The aim of this part of the work was to locate the strain along [001] under uniaxial stress for which the maximum zone-centre phonon frequency without LO shift of SiGeO4 (Cmmm) equals 851.17 cm⁻¹ within a tolerance of 0.60 cm⁻¹. The calculations were carried out with PBE in Quantum ESPRESSO. Since runs are possible only at -1.5, 0, +1.5 and +3 %, the answer is restricted to these values.

At 0 %, the initial run gives 847.38 cm⁻¹. As this falls short of the target and the direction of the dependence was not yet known, we made a second run at -1.5 % and obtained 851.47 cm⁻¹. The result is thus within the tolerance, and the search concluded after two runs in total. An interpolation between the calculated points places the exact value of 851.17 cm⁻¹ at approximately -1.39 %.